Task: find the pressure at which the change in volume per atom of HfAl (Cmcm) reaches -7.4 %, within 0.4 %. Calculations with PET-OMAD-S in UPET 0.3.1 answer this. Runs are possible only at 5, 10, 15 and 20 GPa.

At 5 GPa, the first result is -4.0 %. Already at an end of the range, the first run gave a value that is too high. That leaves settings on one side only. Next is 10 GPa, which gives -7.5 %. That is within the tolerance of the target, so the search ends.